I searched for the biaxial strain in the (0001) plane at which the band gap of WMoO4 (P-6m2) comes to 0.669 eV, with a tolerance of 0.040 eV, running PBE+D3(BJ) in VASP 6.6.1. Runs are only possible at -3, -2, -1 and 0 %, so I'll stick to those.

At 0 % the first calculation gives 0.443 eV.

A run at one limit of the range gave a value that is too low. The search can only move inward from there. Next comes -1 %, with a result of 0.666 eV. Since this is within the tolerance, I ended the search here.